The task is to find the strain along [0001] under uniaxial stress at which Mg2SiSnO6 (R3) has a density of 4.65 g/cm³. A result within 0.01 g/cm³ counts. We use rigid-ion Morse in LAMMPS 22 Jul 2025. We can only run the calculation at a fixed set of settings. These are 0, +1.2, +2.4 and +3.6 %.

First try: 0 %. This gives 4.69 g/cm³.

Physics tells us that stretching a crystal usually lowers its density. The value is too high, so we step to +1.2 %. The result is 4.65 g/cm³.

That is within the tolerance, so the search ends.